Tuning the electron affinity of YN (rock salt) by thickness of a film with (001) faces

Goal: an electron affinity of 3.063 eV (within 0.009 eV) for YN (rock salt), reached by changing the thickness of a film with (001) faces. Calculations were done with PBE in VASP 6.6.1. Only the settings 7.4, 12.3, 17.2 and 22.1 Å were available for the runs.

We started at 12.3 Å, which gave 2.988 eV. Too low. With only one point the direction was unclear, so we ran a second calculation at 17.2 Å, which gave 3.046 eV. Still short of the target, though moving the right way. We went on to 22.1 Å, which gave 3.068 eV. That result met the target of 3.063 eV, and no further runs were made.